The task is to find, among 8 crystals of space group Imm2 that contain sulfur, a crystal whose formation energy is -0.3771 eV/atom. A deviation of 0.0200 eV/atom is allowed. The calculations use r2SCAN in VASP 6.6.1, one crystal after another. The mean atomic mass is known in advance for each crystal. Here are the values.

```
candidate,mean atomic mass (u)
In2GeTe2S2,88.80
In2SeS2,74.55
Al4Cu4Se7S,59.19
Hg7SeS6,119.68
Ga2SeS2,56.51
Cd5Te2Se2S,100.73
Al2SeS2,39.41
ZnHg2TeS2,109.71
```

Among crystals of space group Imm2 that contain sulfur, a higher mean atomic mass mostly goes with a higher formation energy. This is known from earlier results, and it guides our choice.

The search begins with Hg7SeS6, which gives -0.1994 eV/atom.

The value is above the target. The next candidate should have a lower mean atomic mass. We take Cd5Te2Se2S, whose mean atomic mass is 100.73 u. The result is -0.6644 eV/atom.

A straight line through the last two results puts the target at a mean atomic mass of about 112.44 u. Of the crystals left, ZnHg2TeS2 comes nearest, with 109.71 u. It gives -0.3771 eV/atom.

So this is the crystal we wanted. The search took three runs.